To find the pressure that brings the change in volume per atom of Ni2Ir2SiGe3 (Pm) to -5.921 % (tolerance 0.300 %), we ran a series of PBEsol calculations in VASP 6.6.1. Only the settings 4, 8, 12 and 16 GPa are accessible in the present set of runs.

We started at 16 GPa, which gives -7.283 %. 8 GPa was tried next, because the first run, made at the end of the range of settings, gave a value that was too low and left candidates on one side only. It gave -4.070 %. The linear estimate from the last two runs is about 12.6 GPa. Choosing the nearest setting, 12 GPa, gives -5.763 %. Since this result is within the tolerance, no further runs were needed. In total, the search took three runs.